Searching crystals that contain silicon for a set minimum direct gap

The task was to find, among 9 crystals that contain silicon, one whose minimum direct gap was 1.7 eV within 0.2 eV. Candidates were calculated one at a time with WC in FLEUR MaX-R8.1. The structures had been relaxed beforehand with LDA.

The table gives the mean atomic mass of each candidate, known in advance.

| candidate | structure | mean atomic mass (u) |
|---|---|---|
| SiGe | wurtzite | 50 |
| SiCO4 | Cmmm | 17 |
| Si3SnO8 | Cmmm | 28 |
| ZnSiN2 | R3m | 30 |
| MgSiO3 | R-3 | 20 |
| SiGe3 | P3m1 | 61 |
| SiO2 | Fd-3m | 20 |
| SiGe | zinc blende | 50 |
| SiGe | P3m1 | 50 |

We relied on a trend seen earlier for crystals that contain silicon, where those with a higher mean atomic mass mostly had a smaller minimum direct gap. First, MgSiO3 was calculated and gave 6.5 eV. This was too high, so the next candidate had a higher mean atomic mass: SiGe (zinc blende), at 50 u. It gave 1.8 eV. This crystal was the one sought, which ended the search.